A target volume per atom among crystals of three elements

Using PBEsol in GPAW, we calculate the volume per atom of 15 crystals of three elements one at a time until one lies within 0.60 Å³ of 15.90 Å³. The mean atomic mass of every candidate is already known and is listed below.

```
candidate  structure  mean atomic mass (u)
NbMoS4          Cmmm                  52.8
NiIrSi4       P4/mmm                  60.5
MnFe3B4           Pm                  33.2
Zr5SiN8        F-43m                  42.6
Mn2SeS         P-6m2                  55.2
CuAgCl2         P3m1                  60.6
La5LuO9           R3                  67.6
VAlMo           I4mm                  58.0
Cd4Te3S        Pm-3m                 108.1
NbW3Si8         C2/m                  72.4
Zr3Hf2Pb       P-6m2                 139.6
Ge3SnS4         Pmmm                  58.1
TaNbC2          Imm2                  74.5
ScZn3B         Pm-3m                  50.4
In2AsP           R3m                  83.9
```

The search is guided by earlier results for crystals of three elements: where the mean atomic mass is higher, the volume per atom is mostly larger too. Starting with Ge3SnS4, we get 20.15 Å³. The result exceeds the target. We pick a crystal with a lower mean atomic mass, MnFe3B4 at 33.2 u, and obtain 7.90 Å³. The last two results, joined by a straight line, point to a mean atomic mass near 49.5 u. Running ScZn3B, whose mean atomic mass of 50.4 u is the nearest among those left, gives 14.26 Å³. Drawing a straight line through the last two results gives a mean atomic mass of about 54.8 u for the target. Next, then, is Mn2SeS (55.2 u), with 15.71 Å³. The search ends with this crystal, which meets the target after four runs.